At which share of S replaced by Te does the density of Li3NbS4 (P-43m) reach 2.9 g/cm³, within 0.1 g/cm³? Calculations with PET-OMAD-S in UPET 0.3.1 answer this. Runs can only be done at 0, 25, 50, 75 and 100 %. Nothing in between is available.

The first run, at 25 %, gives 2.5 g/cm³.

Too low so far, and one run alone gives no direction. At 75 %, the second run yields 3.5 g/cm³.

A straight line through the last two runs reaches the target at about 45 %. The nearest available setting is 50 %, which gives 2.9 g/cm³.

The target of 2.9 g/cm³ is met within the tolerance, and the search finishes after three runs.

Below, the runs discussed above are listed in the sequence in which they were performed.

| share replaced (%) | density (g/cm³) |
|---|---|
| 25 | 2.5 |
| 75 | 3.5 |
| 50 | 2.9 |